### Screening crystals of three elements for a prescribed minimum direct gap

The aim is to find, among 10 crystals of three elements, a crystal whose minimum direct gap is 2.73 eV within 0.10 eV. Each candidate is calculated in turn with PBEsol in SIESTA. The geometries used here come from an earlier relaxation with PBE. Below, each candidate is listed with its known mean atomic mass.

```
candidate  structure  mean atomic mass (u)
GaAlN2        Pmn2_1                 31.18
TaNbO5        Pmn2_1                 50.55
Sc4Se3O3        P2/m                 46.47
GaPO4         C222_1                 27.45
Zn5CdO6         Pmm2                 44.61
GeSn5N8          I-4                 55.59
Ga5As4P          R3m                 67.93
SiGeO4          R-3m                 27.45
Cs4Sb3As3         Cm                112.17
ZnHgS2          P3m1                 82.52
```

Earlier results for crystals of three elements show that those with a higher mean atomic mass mostly have a smaller minimum direct gap. This guides the choice among the candidates.

The search starts with Cs4Sb3As3, which gives 0.40 eV. The value lies below the target. The next choice is ZnHgS2, with a lower mean atomic mass of 82.52 u. It gives 0.17 eV. The value for ZnHgS2 went the wrong way. This shows that the mean atomic mass is not the only factor. Since the value is too low, Zn5CdO6 is taken next for its lower mean atomic mass of 44.61 u. The result is 0.44 eV. Too low a result calls for a lower mean atomic mass. The candidate GaPO4, at 27.45 u, gives 4.30 eV. From a straight line through the last two results, the target lies at a mean atomic mass of about 34.43 u. The next candidate is GaAlN2, with 31.18 u. Its result is 2.79 eV. The result agrees with the target of 2.73 eV within the tolerance. This crystal is the one looked for.